Which of these 12 crystals that contain platinum reaches a mean nearest-neighbour distance of 2.780 Å, within 0.010 Å? We find out by running MS2 in VASP 6.6.1 on one candidate after another.

Here are the candidates with their known mean atomic mass:

```
candidate       structure  mean atomic mass (u)
Cd2Pt        antifluorite                139.97
AgPt               P4/mmm                151.48
Hg2Pt              P4/mmm                198.75
Mg3PtTe2Se2          Pmmm                 85.14
Cu3Pt          Cu3Au type                 96.43
ZrPtSn       half-Heusler                135.00
Al2Pt        antifluorite                 83.01
MnPt               P4/mmm                125.01
ScInPt2           Heusler                137.48
Pd2Pt2Si3Ge            Pm                 94.99
AlAgPtRu2            I4mm                106.41
Cs2PtC2             P-3m1                 96.98
```

For crystals that contain platinum, earlier results suggest a simple rule: a higher mean atomic mass mostly means a larger mean nearest-neighbour distance. We follow it here. We begin with MnPt, which gives 2.691 Å. That is too low, so next we take a crystal with a higher mean atomic mass: Cd2Pt, whose mean atomic mass is 139.97 u. It gives 2.748 Å. Drawing a straight line through the two latest results, we expect the target near a mean atomic mass of 148.37 u. We take AgPt (151.48 u) and get 2.747 Å. Contrary to the tendency, the result for AgPt moves away from the target. Other factors besides the mean atomic mass matter, and we go on. Since the result is below the target, we pick Hg2Pt, with a higher mean atomic mass of 198.75 u. Result: 2.779 Å. Close enough to 2.780 Å. This crystal is the one we were after.